We determine the biaxial strain in the (0001) plane at which Be3Cd3Se5S (P3m1) has a mean nearest-neighbour distance of 2.3299 Å. The tolerance is 0.0010 Å. Calculations use PBE as implemented in the unnamed plane-wave code. Calculations are available only at -4.5, -3, -1.5 and 0 %.

At -4.5 %, the first calculation yields 2.3219 Å. The result to date is too low. The next step follows from the fact that stretching a crystal usually moves its atoms apart. Setting -1.5 % gives 2.3374 Å. A linear estimate from the last two runs points to about -3.0 %. We run the closest available setting, -3 %. This yields 2.3296 Å. With this result inside the tolerance, the search stops.

The table below gives every run in chronological order.

| strain (%) | mean nearest-neighbour distance (Å) |
|---|---|
| -4.5 | 2.3219 |
| -1.5 | 2.3374 |
| -3 | 2.3296 |